## Search for a change in volume per atom target among bismuth-doped crystals

Which of the 10 bismuth-doped crystals has a change in volume per atom of 1.803 %, to within 0.100 %? Calculations with SevenNet-l3i5+D3(BJ) in SevenNet answer this, taking one candidate at a time.

Values of distance to the site's neighbours for the candidates, from earlier calculations:

```
candidate    crystal structure                                                                defect  mean distance to neighbours (Å)
KMgAs                     Pmmn     Bi-doped, −3% biaxial strain in the (100) plane, cell of 24 atoms                           2.9150
MgZn2CdS4                 Amm2                                            Bi-doped, cell of 32 atoms                           2.7258
WMoTe2S2                  P3m1                                            Bi-doped, cell of 24 atoms                           2.9730
GeSnSe3S                  P3m1  Bi-doped, −1.6% biaxial strain in the (0001) plane, cell of 24 atoms                           2.7341
Ga2In2TeSe3               P3m1                                            Bi-doped, cell of 32 atoms                           2.7553
ZnBeO2                   I-42d                                            Bi-doped, cell of 32 atoms                           2.2233
Sr2HfTiO6                 I4/m                                            Bi-doped, cell of 40 atoms                           2.1833
Si2GeSnO8                 Cmmm                                            Bi-doped, cell of 48 atoms                           2.1437
SrTiO3                  I4/mcm                                            Bi-doped, cell of 40 atoms                           2.1598
Cu2ZnSnSe4                 I-4                                            Bi-doped, cell of 32 atoms                           2.7579
```

Earlier results for bismuth-doped crystals show that those with a larger distance to the site's neighbours mostly have a smaller change in volume per atom. This guides the choice of the next candidate.

Run 1: Bi-doped Si2GeSnO8, 3.534 %. The result exceeds the target. The next candidate has a larger distance to the site's neighbours: Bi-doped MgZn2CdS4 (2.7258 Å), giving 2.290 %. From a straight line through the two latest results, the distance to the site's neighbours sought is about 2.9537 Å, so Bi-doped WMoTe2S2, whose distance to the site's neighbours of 2.9730 Å is nearest among those remaining, is calculated next. It gives 1.664 %. A straight line through the last two results puts the target at a distance to the site's neighbours of about 2.9181 Å. Of the crystals left, Bi-doped KMgAs comes nearest, with 2.9150 Å, and gives 1.846 %. This is the crystal sought. The search is complete after four runs.